# Finding a crystal with a given volume per atom among crystals of space group P4/mmm

The search ran over 10 crystals of space group P4/mmm, looking for a volume per atom of 13.5 Å³ within 0.2 Å³. Candidates were calculated one after another with AM05 in VASP 6.6.1.

For every candidate the mean atomic mass was on hand from the start, listed in the table below.

```
candidate	mean atomic mass (u)
InPbO2	88.5
Cu2ClF	45.4
K2FeAgH6	24.8
SrCaO2	39.9
K2FeCuH6	20.4
CaMgF4	23.4
K2FeAuH6	33.7
Li3Sb	35.6
Pt2SiGe	122.7
Ba2ZrHfO6	64.0
```

For crystals of space group P4/mmm, earlier results suggested that when the mean atomic mass was higher, the volume per atom was mostly larger too. That steered the choice.

1. The first candidate was K2FeCuH6, and its volume per atom came out as 10.9 Å³.
2. It was too low, so we went for a crystal with a higher mean atomic mass. That was Cu2ClF, at 45.4 u, and it came out at 13.6 Å³.

That result met the target, and we were done after two runs.